The question was which of 10 crystals that contain indium has a mean nearest-neighbour distance of 2.157 Å, within 0.030 Å. We calculated the mean nearest-neighbour distance for one candidate at a time with r2SCAN in VASP. The candidates and their already known mean atomic masses were as follows.

| candidate | mean atomic mass (u) |
|---|---|
| Al2InSbAs2 (I-4m2) | 73.4 |
| InCuPd (P-6m2) | 94.9 |
| GaInSbAs (I-4m2) | 95.3 |
| InN (wurtzite) | 64.4 |
| InAu (CsCl type) | 155.9 |
| In2O3 (P3_121) | 55.5 |
| In3AsP2 (Pmm2) | 80.2 |
| ScGaIn2O6 (Cm) | 44.0 |
| GaIn3SbAs3 (Pmm2) | 95.1 |
| In4Bi3Sb (P-43m) | 151.0 |

Earlier results had shown that, for crystals that contain indium, the mean atomic mass and mean nearest-neighbour distance mostly rise together, a higher mean atomic mass going with a larger mean nearest-neighbour distance. This informed the choice.

The first candidate was In4Bi3Sb, and its mean nearest-neighbour distance came out as 2.885 Å.

The value was above the target. We moved to a lower mean atomic mass and took InN (64.4 u), which gave 2.164 Å.

This was the crystal we were looking for, so the search ended after two runs.